Suppose we need Zr4HfO10 (Immm) with a lattice parameter c of 17.89 Å, within 0.01 Å. Which pressure achieves this? Calculations with PBEsol in the unnamed code will tell. Calculations are available only at the following settings: 0, 3, 6 and 12 GPa.

A first calculation at 6 GPa returns 17.76 Å.

The value so far is too low. Because pressure usually shortens the lattice parameters, the next setting should lie on the side this indicates, so we try 3 GPa. It gives 17.82 Å.

Drawing a straight line through the last two points gives an estimate of about -0.5 GPa. We run the nearest setting, 0 GPa, and get 17.89 Å.

This is within the tolerance, so the search ends.